We require the biaxial strain in the (0001) plane that brings the minimum direct gap of WMoS4 (P-6m2) to 1.31 eV (tolerance 0.02 eV). Runs were made with Quantum ESPRESSO at the TPSS level. The geometries used here are those obtained from an earlier relaxation with PBE+D3(BJ). The settings that can be calculated are -1, 0, +1 and +2 %. Values in between cannot be run.

The initial run was made at 0 % and gave 1.54 eV. This is too high, and a single run does not show which way to go, so a second run was made at +2 %. It gives 1.32 eV. This is within tolerance of the target, so the search ends after two runs.